Matching a target volume per atom among crystals that contain manganese

The search covers 12 crystals that contain manganese. The goal is a volume per atom of 11.8 Å³, within 0.3 Å³. Each candidate is calculated in turn with PBE+U in VASP. The mean atomic mass of each candidate is already known:

```
candidate	mean atomic mass (u)
Na11Mn2Tl3O9 (P3)	45
NaV4Mn3O12 (P-1)	29
Li2Nb2MnO7 (I4/mmm)	31
V4MnFeO12 (C2)	28
BaMnOF4 (Fdd2)	41
Cs2Rb2Mn2O5 (C2/c)	57
MnBO3 (C2/c)	23
Sr4NdMn5O15 (C2/m)	40
VMn4CdO8 (C2)	37
Rb2V4MnO13 (I4mm)	32
K3MnGe2O7 (C2/c)	33
Rb3KMn2O6 (P6_3/mcm)	42
```

Among crystals that contain manganese, those with a higher mean atomic mass mostly have a larger volume per atom. Earlier results show this. The search uses it.

The first candidate is NaV4Mn3O12. Its volume per atom comes out at 10.5 Å³.

The result is below the target, so a crystal with a higher mean atomic mass comes next. This is Rb2V4MnO13, with 32 u. Its result is 17.7 Å³.

Joining the last two results with a straight line gives a target mean atomic mass of about 30 u. Next is Li2Nb2MnO7, the closest left at 31 u. It gives 12.1 Å³.

This crystal is the one sought. No further candidates need checking.